# Finding the biaxial strain in the (0001) plane at which VW3SeS7 (P3m1) reaches a target in-plane stress

Calculations with PBE+D3(BJ) in VASP are used to find the biaxial strain in the (0001) plane at which the in-plane stress of VW3SeS7 (P3m1) equals -3.110 GPa to within 0.700 GPa. Within this work, runs are possible at -2.4, -1.2, +1.2 and +2.4 % and at no other settings.

A first run is made at -2.4 % and gives -7.242 GPa. It is known that more stretching needs more tensile stress. With the present value too low, the next run therefore uses +1.2 %, which yields 3.204 GPa.

Linear estimation from the last two runs gives about -1.0 %. Of the available settings, -1.2 % lies nearest, and it yields -3.484 GPa. The tolerance is satisfied at this point, which concludes the search.